# Search among crystals that contain sodium for a crystal with the wanted Young's modulus

Which of 13 crystals that contain sodium has a Young's modulus of 114.8 GPa, within 3.0 GPa? We calculate the Young's modulus for one candidate at a time with LDA in SIESTA 5.4.2.

The following table lists the volume per atom for each candidate, taken from earlier calculations.

\begin{tabular}{lrr}
\hline
candidate & structure & volume per atom (Å³) \\
\hline
Na3Sb & P6\_3/mmc & 27.38 \\
NaAl2AgSe4 & I-4 & 24.38 \\
NaLiBr2 & P4/mmm & 22.01 \\
CsNa2Sb & Heusler & 30.25 \\
NaAu2 & cubic Laves & 19.46 \\
NaLi5Bi2 & P3m1 & 21.38 \\
Na6BiSb & P-6m2 & 28.13 \\
NaAg2 & cubic Laves & 19.39 \\
Na2Li2TeSe & R3m & 23.78 \\
Na3P & P6\_3/mmc & 21.96 \\
Na2LiSb & P6\_3mc & 24.50 \\
Ba2NaBrO6 & Fm-3m & 13.15 \\
NaCu2 & cubic Laves & 14.25 \\
\hline
\end{tabular}

Earlier results for crystals that contain sodium show that those with a larger volume per atom mostly have a lower Young's modulus. This guides the choice of the next candidate.

1. A calculation on Na3Sb opens the search and returns 36.0 GPa.
2. Since the value is too low, the next choice is NaAg2, with a smaller volume per atom of 19.39 Å³. The calculation returns 82.8 GPa.
3. A straight line through the last two results puts the target at a volume per atom of about 13.93 Å³. Of the remaining candidates, NaCu2 comes nearest (14.25 Å³) and gives 114.2 GPa.

That identifies the crystal in question, which ends the search after three runs.